Using PET-MAD-S 1.6 in UPET 0.3.1, we search for the biaxial strain in the (001) plane at which the volume per atom of HfSi4GeN8 (I-4) equals 10.53 Å³, give or take 0.02 Å³. Calculations are available only at -4.5, -3, -1.5 and 0 %, so the answer has to be one of these settings.

At 0 %, the starting point, the result is 10.69 Å³.

With the value too high, the relevant fact is that stretching a crystal usually gives it more volume. Accordingly the next run uses −1.5 %, giving 10.59 Å³.

Fitting a straight line to the last two runs puts the target at about −2.4 %. We take −3 %, as close as we can get, and find 10.48 Å³.

So the search ends without a match. Between −3 % and −1.5 % the result passes through 10.53 Å³, but neither setting lands within the tolerance. The nearer is −3 % (10.48 Å³). Interpolating linearly, the target would be met at about −2.3 %.